Target: a longitudinal speed of sound of 5.4 km/s ± 0.1 km/s, sought among 12 crystals that contain aluminium. Each candidate is a separate MACE-MPA-0 calculation in MACE. For reference, the mean atomic mass of every candidate is given below.

```
candidate          mean atomic mass (u)
AlInSbN (P3m1)                       69
AlGa2N3 (P3m1)                       35
Al8InPb3 (P-3m1)                     79
Al3GaGeSb2Te (Cm)                    74
AlGa8Ni6 (R-3)                       62
AlCoRu (I4mm)                        62
TaNbAl2O8 (I-4)                      38
Al2Ag2Se3S (C2)                      67
AlIn3As3N (P3m1)                     76
AlGaBP3 (Imm2)                       33
Al4Ga2As5P (P3m1)                    54
Al2GaB3Sb6 (P3m1)                    74
```

For crystals that contain aluminium, earlier results link a higher mean atomic mass to a lower longitudinal speed of sound in most cases, so candidates were chosen with this in mind.

First candidate: AlGa2N3, 7.6 km/s. With the result too high, the next choice is AlGa8Ni6, which has a higher mean atomic mass (62 u). The calculation gives 5.4 km/s. As this is close enough to the target of 5.4 km/s, no further crystals were examined.